Searching crystals that contain indium for a given density of states near the Fermi level

The workflow calculates the density of states near the Fermi level of 14 crystals that contain indium, one at a time. It stops when a result lies within 0.02 states/eV per atom of 0.08 states/eV per atom. The calculations use r2SCAN+D4 in VASP 6.6.1.

The table below gives the known volume per atom of each candidate. The values are taken from earlier calculations.

\begin{tabular}{lrr}
\hline
candidate & structure & volume per atom (Å³) \\
\hline
InP2BrO4 & P4/mmm & 12.91 \\
AgInTe2 & R-3m & 26.81 \\
InSe & zinc blende & 34.15 \\
In2Te3 & R-3m & 31.13 \\
AgInTe2 & P4/mmm & 26.85 \\
In2SbP & P3m1 & 29.96 \\
InAg & P4/mmm & 20.14 \\
InSe & NiAs type & 25.05 \\
NaInI4 & P3m1 & 35.43 \\
In2Au & antifluorite & 23.41 \\
InTl2Bi3 & P4/mmm & 30.81 \\
BaIn4 & I4/mmm & 29.91 \\
InAgSe2 & R-3m & 22.25 \\
InN & WC type & 13.02 \\
\hline
\end{tabular}

Earlier results cover crystals that contain indium. They show that a larger volume per atom mostly comes with a higher density of states near the Fermi level. The workflow uses this to pick candidates.

The first calculation is for In2Te3. The density of states near the Fermi level is 0.23 states/eV per atom. The value exceeds the target. A crystal with a smaller volume per atom is chosen next: InSe (NiAs type), at 25.05 Å³. It gives 0.31 states/eV per atom. For InSe (NiAs type), the value went the wrong way. The volume per atom alone does not determine the result. The search goes on. Since the value is too high, the next crystal needs a smaller volume per atom. InN has a volume per atom of 13.02 Å³. Its calculated value is 0.08 states/eV per atom. The sought crystal has been found. No further candidates are checked.